Using PET-OMat-S in UPET 0.3.1, runs at several settings of biaxial strain in the (0001) plane are made until the density of Al3Ga4P7 (R3m) lies within 0.01 g/cm³ of 3.31 g/cm³. At settings other than -1, 0, +1 and +2 %, no runs are possible.

Run one is made at +1 % and gives 3.23 g/cm³. Here the value is too low. It is known that stretching a crystal usually lowers its density, so −1 % is chosen next. The run gives 3.33 g/cm³. The runs at −1 % and +1 % bracket the target. A run at 0 %, between them, gives 3.28 g/cm³. Conclusion: no setting meets the target. −1 % and 0 % are neighbours, and the target of 3.31 g/cm³ falls between their results without either coming within the tolerance. Closest is −1 % at 3.33 g/cm³, and linear interpolation puts the target near −0.6 %.